Target: a density of states near the Fermi level of 0.66 states/eV per atom, within 0.02 states/eV per atom. Candidates: 11 crystals that contain cobalt. Method: PBE in CP2K 2026.2, one candidate at a time. Earlier calculations provide the mean nearest-neighbour distance for all candidates, as listed here.

```json
[
  {"candidate": "CoPt (CsCl type)", "mean nearest-neighbour distance (Å)": 2.62},
  {"candidate": "AlCoCu2 (P4mm)", "mean nearest-neighbour distance (Å)": 2.46},
  {"candidate": "CoNiTe2 (P-3m1)", "mean nearest-neighbour distance (Å)": 2.65},
  {"candidate": "Co2NiSi6 (P-3m1)", "mean nearest-neighbour distance (Å)": 2.30},
  {"candidate": "CoSi (NiAs type)", "mean nearest-neighbour distance (Å)": 2.32},
  {"candidate": "TiCoNiSi6 (I4mm)", "mean nearest-neighbour distance (Å)": 2.35},
  {"candidate": "CoNiPt2Si4 (Pm)", "mean nearest-neighbour distance (Å)": 2.36},
  {"candidate": "CoNiSi2 (P2_1)", "mean nearest-neighbour distance (Å)": 2.34},
  {"candidate": "CoNi2Si6 (Immm)", "mean nearest-neighbour distance (Å)": 2.33},
  {"candidate": "Al2CoCu (Heusler)", "mean nearest-neighbour distance (Å)": 2.53},
  {"candidate": "CoPdSiGe (Pmn2_1)", "mean nearest-neighbour distance (Å)": 2.37}
]
```

The choice follows a trend seen in earlier results for crystals that contain cobalt. When the mean nearest-neighbour distance is larger, the density of states near the Fermi level is mostly higher too.

The first candidate is CoPdSiGe. Its density of states near the Fermi level comes out as 0.38 states/eV per atom.

This falls short. The next candidate, AlCoCu2, has a larger mean nearest-neighbour distance of 2.46 Å. Its result is 0.48 states/eV per atom.

The last two results give a linear estimate: a mean nearest-neighbour distance of about 2.62 Å. Of the candidates left, CoPt is closest, at 2.62 Å. It gives 1.52 states/eV per atom.

A straight line through the last two results points to a mean nearest-neighbour distance of about 2.49 Å. So Al2CoCu, with 2.53 Å, is next. This gives 0.53 states/eV per atom.

No crystal was found. The mean nearest-neighbour distance of the wanted crystal is expected to lie between 2.53 Å and 2.62 Å, given the results and the rule that guided the search. None of the remaining candidates falls there. The nearest value came from Al2CoCu: 0.53 states/eV per atom. The search used four runs in total.